Using r2SCAN in VASP 6.6.1, we look for the biaxial strain in the (001) plane that brings the mean nearest-neighbour distance of Ge3SnS4 (C2/m) to 2.5945 Å, allowing a tolerance of 0.0008 Å. Calculations are available only at the following settings: -3, -2, -1 and 0 %.

A first calculation at -2 % gives a value of 2.5830 Å. The current value is too low, and the physics offers a clear guide here: stretching a crystal usually moves its atoms apart. Following this, the search turns to -1 %, where the value is 2.5895 Å.

The last two runs, joined by a straight line, point to roughly -0.2 %. At 0 %, the closest setting available, the value is 2.5940 Å. With the result now inside the tolerance, the search ends. It required three runs in all.